## Picking one of the crystals of space group R-3m by its Debye temperature

The target is a Debye temperature of 416.72 K, with a tolerance of 10.00 K. There are 12 crystals of space group R-3m to choose from. We calculate them one at a time, with PET-OMat-S in UPET. Before we start, let us look at what is known. Earlier calculations provide the volume per atom of each candidate. The table lists them.

```
candidate   volume per atom (Å³)
Nb2Ni3Ag                   14.25
CaAs2C                     30.92
RbBiTe2                    39.95
CdPbSe2                    26.75
ScAl4Ga3N8                  9.33
NiPdGe4                    17.17
SrSnSe2                    30.03
Hf3Mo2N5                   11.08
CuIr                       13.44
NiPtSi4                    14.95
Ru4Mo3                     14.65
Pb8Te4SeS3                 31.46
```

We can use earlier results for crystals of space group R-3m. In these, a larger volume per atom usually comes with a lower Debye temperature. So the volume per atom helps us choose. Let us begin with RbBiTe2. Its Debye temperature is 153.21 K. This falls short of the target. Next we look for a smaller volume per atom. We take CdPbSe2, whose volume per atom is 26.75 Å³. It yields 190.64 K. The target is higher than this. We move to a crystal with a smaller volume per atom. That is NiPtSi4, at 14.95 Å³. The result is 234.14 K. The value lies below the target. The next candidate should have a smaller volume per atom. ScAl4Ga3N8 has 9.33 Å³, and it gives 831.95 K. A linear estimate from the last two results places the target near a volume per atom of 13.23 Å³. The closest remaining candidate is CuIr, at 13.44 Å³, giving 340.39 K. The result is below what we want. We turn to Hf3Mo2N5, which has a smaller volume per atom of 11.08 Å³. Its calculation gives 415.01 K. This crystal fits. The search is over.